Using PBEsol in VASP, runs at several settings of the biaxial strain in the (001) plane are made until the band gap of WSiO5 (Pm) lies within 0.006 eV of 2.553 eV. The available settings are limited to 0, +0.5, +1 and +1.5 %.

At +1.5 %, the first run yields 2.479 eV. With the extreme setting already giving too low a value, only settings in one direction are left to test. Next is +1 %, with a result of 2.514 eV.

A linear estimate from the last two runs places the target near +0.44 %. The closest setting that can be run is +0.5 %, and it gives 2.552 eV. This run is within the tolerance, and the search concludes after three runs.